We searched for the pressure at which the minimum direct gap of CaMg2Bi2 (P-3m1) equals 1.57 eV to within 0.01 eV. All runs used GLLB-SC as implemented in GPAW. Structural relaxation was carried out earlier with a separate method, PBEsol. The accessible settings are restricted to 0, 1, 2 and 4 GPa.

A first calculation at 0 GPa yielded 1.44 eV. The search began at an extreme setting. That run gave a value below the target. All remaining candidates therefore lie on one side. The next run, at 2 GPa, gives 1.63 eV. From the last two runs, a linear estimate puts the target at about 1.4 GPa. The run at the nearest setting, 1 GPa, yielded 1.57 eV. This lies within the tolerance of the target value. No further runs are needed.